The goal is a strain normal to the plane of 0.804 % for CsMn2P2 (I4/mmm), within 0.100 %. We change the biaxial strain in the (001) plane and calculate the strain normal to the plane with PW91, using VASP. The available settings are -1.6, -0.8, +0.8 and +1.6 %. No other values can be used.

The first run is at +1.6 %. It gives -1.236 %. So far the result is too low. We use a known fact here: a crystal that is stretched in a plane usually gets thinner across it. This points to +0.8 %, which gives -0.640 %. We draw a straight line through the last two results. It meets the target at about -1.14 %. We run at -0.8 %, the closest setting we have, and get 0.537 %. That was the right direction, but we are not there yet. Next we run at -1.6 %. It gives 1.113 %. No setting meets the tolerance. The neighbouring settings -1.6 % and -0.8 % give results on either side of 0.804 %. The better of the two is -0.8 %, at 0.537 %. Linear interpolation puts the target near -1.17 %.